Finding the biaxial strain in the (10-10) plane at which CoNiC2O6 (R-3) reaches a target density

To answer at which biaxial strain in the (10-10) plane the density of CoNiC2O6 (R-3) reaches 4.063 g/cm³ within 0.009 g/cm³, runs with PET-OMat-S in UPET are carried out. Within this work, runs are possible at -1.6, -0.8, 0, +0.8 and +1.6 % and at no other settings.

Starting at 0 %, the calculation gives 4.146 g/cm³.
It is known that stretching a crystal usually lowers its density. With the present value too high, the next run therefore uses +0.8 %, which yields 4.101 g/cm³.
Linear estimation from the last two runs gives about +1.48 %. Of the available settings, +1.6 % lies nearest, and it yields 4.057 g/cm³.
Since this result is close enough to the target of 4.063 g/cm³, the search ends.